At which biaxial strain in the (100) plane does the mean nearest-neighbour distance of YNbO4 (I-4m2) reach 2.056 Å, within 0.001 Å? Calculations with MACE-MPA-0 in MACE 0.3.16 answer this. The available runs use -1.2, 0, +1.2 and +2.4 %, and nothing lies in between.

Starting at 0 %, we find 2.045 Å. So far the value is too low. We know that stretching a crystal usually moves its atoms apart. This points to +1.2 % as the next setting, and it yields 2.050 Å. A straight line through the last two runs reaches the target at about +2.6 %. The nearest available setting is +2.4 %, and it gives 2.056 Å. This lies within the tolerance, so the search stops after three runs.